### Finding a crystal with a set band gap among crystals that contain oxygen

We searched 10 crystals that contain oxygen for a band gap of 2.15 eV within 0.09 eV, running optB88-vdW in VASP on one candidate at a time.

Each candidate's mean atomic mass, known beforehand, is listed here.

\begin{tabular}{lr}
\hline
candidate & mean atomic mass (u) \\
\hline
Ba2HfTiO6 (P4/mmm) & 59.7 \\
Ag2O (antifluorite) & 77.2 \\
BaSrZn2O4 (Amm2) & 52.5 \\
Ta2O5 (I4/mmm) & 63.1 \\
CdHgO2 (P4/mmm) & 86.2 \\
Ga2O3 (C2/m) & 37.5 \\
Bi2SO2 (Pnnm) & 96.4 \\
Ba2ZrTiO6 (P4/mmm) & 51.0 \\
HfPbSO2 (P4/mmm) & 89.9 \\
YPO4 (I4\_1/amd) & 30.6 \\
\hline
\end{tabular}

We relied on a trend seen earlier for crystals that contain oxygen, where those with a higher mean atomic mass mostly had a smaller band gap. First, Ta2O5 was calculated and gave 1.70 eV. To bring the value up, we picked Ba2HfTiO6, with a lower mean atomic mass of 59.7 u, and obtained 1.75 eV. The value fell short of the target, so we moved to a lower mean atomic mass and took BaSrZn2O4 (52.5 u), which gave 2.16 eV. With this result the crystal was identified, and the search was complete.